Setting the density of Cd6HgTe7 (R3m) through the strain along [0001] under uniaxial stress

The task is set for Cd6HgTe7 (R3m). At which strain along [0001] under uniaxial stress does its density come to 5.71 g/cm³, within 0.01 g/cm³? Calculations with PBE in Quantum ESPRESSO are used to answer this. Only the settings -3, -1.5, 0, +1.5 and +3 % are available for runs.

The first run is made at 0 %. It gives 5.75 g/cm³.

+3 % is chosen next. The reason is that the current value is too high and stretching a crystal usually lowers its density. The run at +3 % gives 5.67 g/cm³.

The target is placed at about +1.5 % by a straight line through the last two runs. The run at +1.5 %, the nearest setting, gives 5.71 g/cm³.

With this, the tolerance is met after three runs. No further runs are made.

The table below lists each run from the text above. The order is that in which the runs were made.

| strain (%) | density (g/cm³) |
|---|---|
| 0 | 5.75 |
| 3 | 5.67 |
| 1.5 | 5.71 |